Finding a wanted Debye temperature among crystals of space group P3m1 that contain selenium

Using PBEsol in the unnamed plane-wave code, I calculate the Debye temperature of one candidate at a time until one of 8 crystals of space group P3m1 that contain selenium reaches 168.84 K, within 4.00 K. For each candidate, the mean nearest-neighbour distance is known from earlier calculations and is given here.

```
candidate,mean nearest-neighbour distance (Å)
Hg4TeSe3,2.68
MgZn5Se2S4,2.34
Zn3HgTe2Se2,2.54
Zn4TeSe3,2.46
Zn6TeSe5,2.45
Mg2Cd4SeS5,2.50
Cd4TeSe3,2.65
InAgSeS,2.72
```

I choose the next candidate using a trend from earlier results: in crystals of space group P3m1 that contain selenium, a larger mean nearest-neighbour distance mostly comes with a lower Debye temperature. First I calculate Zn3HgTe2Se2, which gives 199.55 K. Too high, so the next candidate should have a larger mean nearest-neighbour distance. I pick Cd4TeSe3, with 2.65 Å, which gives 169.58 K. With this crystal I have found the one with 168.84 K, after two runs in all.